We determine the biaxial strain in the (0001) plane for which the strain normal to the plane of ScN (P6_3/mmc) equals 0.35 % within 0.08 %, and we do so by running optB88-vdW calculations in CP2K. We can only run the calculations at -1.5, -0.75, +0.75 and +1.5 %.

At +1.5 %, our first run yields -0.75 %. So far the result is too low. We know that a crystal that is stretched in a plane usually gets thinner across it. This points to +0.75 %, which yields -0.38 %. A linear estimate from the last two points puts the target at about -0.73 %. The closest setting available is -0.75 %, and it yields 0.39 %. The result falls within the tolerance, so no further run is needed.